Finding the strain along [100] under uniaxial stress that gives Mg2As2O7 (C2/m) a target uniaxial stress

For Mg2As2O7 (C2/m), the strain along [100] under uniaxial stress is varied until the uniaxial stress comes to 2.48 GPa within 0.20 GPa. Runs use VASP with r2SCAN. Each run must use one of the following settings: -2, -1, +1 and +2 %.

At -1 %, the first calculation gives -1.20 GPa.

So far the value is too low. Given that more stretching needs more tensile stress, +2 % is run next and produces 2.41 GPa. With this result inside the tolerance, the search for 2.48 GPa is complete.